This search runs through 9 sheets that contain tellurium one at a time, calculating the effective electron mass with GLLB-SC in GPAW, until one gives 0.478 mₑ within 0.010 mₑ. Structural relaxation was done in advance, with r2SCAN.

Earlier calculations give the minimum direct gap of each candidate:

| candidate | minimum direct gap (eV) |
|---|---|
| In2TeSe | 2.083 |
| BaBi2Te4 | 2.319 |
| Al4TeSe2S | 2.770 |
| GeSnBi4Te8 | 0.696 |
| BaIn2Te4 | 1.523 |
| In4TeSe2S | 2.312 |
| GeBiSbTe4 | 1.547 |
| ZnSnTe2 | 2.028 |
| Ga4TeSe2S | 2.408 |

The choice of the next candidate follows a trend from earlier results for sheets that contain tellurium: where the minimum direct gap is larger, the effective electron mass is mostly larger as well. For GeSnBi4Te8, the first candidate, the effective electron mass is 0.108 mₑ. The result falls short of the target. Next comes BaBi2Te4, whose minimum direct gap is larger at 2.319 eV. Result: 0.145 mₑ. Below target, so the next candidate is Al4TeSe2S, with a larger minimum direct gap of 2.770 eV. It gives 0.498 mₑ. This is too high, so the next candidate has a smaller minimum direct gap: Ga4TeSe2S, with 2.408 eV. It gives 0.228 mₑ. Outcome: no crystal found. Taken together, the results and the search rule put the expected minimum direct gap between 2.408 eV and 2.770 eV. None of the candidates not yet computed falls in this interval. Closest value obtained: 0.498 mₑ, for Al4TeSe2S.